The task is to find which of 11 sheets that contain sulfur has a minimum direct gap of 0.715 eV, within 0.060 eV. The minimum direct gap is calculated with PBEsol in VASP 6.6.1, one candidate at a time. For each candidate, the mean nearest-neighbour distance is already known from previous calculations, and the table below gathers them.

| candidate | mean nearest-neighbour distance (Å) |
|---|---|
| HfTeS | 2.63 |
| Hf4PtSnS12 | 2.46 |
| YSbS3 | 2.60 |
| PdPtSe2S2 | 2.28 |
| In6Te3SeS2 | 2.65 |
| NbSeSI2 | 2.53 |
| PbPS3 | 2.22 |
| MgAl2S4 | 2.26 |
| ScSnSbS4 | 2.66 |
| Ta2BiPS4O4 | 2.06 |
| As2Te2S | 2.71 |

Among sheets that contain sulfur, a larger mean nearest-neighbour distance has mostly gone together with a smaller minimum direct gap in earlier results, and the search makes use of this.

1. For Hf4PtSnS12, the first candidate, the calculation gives a minimum direct gap of 1.368 eV.
2. Too high. Following the rule of thumb, we choose As2Te2S, whose mean nearest-neighbour distance of 2.71 Å is larger, and find 0.752 eV.

The search ends with As2Te2S, whose value of 0.752 eV is close enough to 0.715 eV. It took two runs.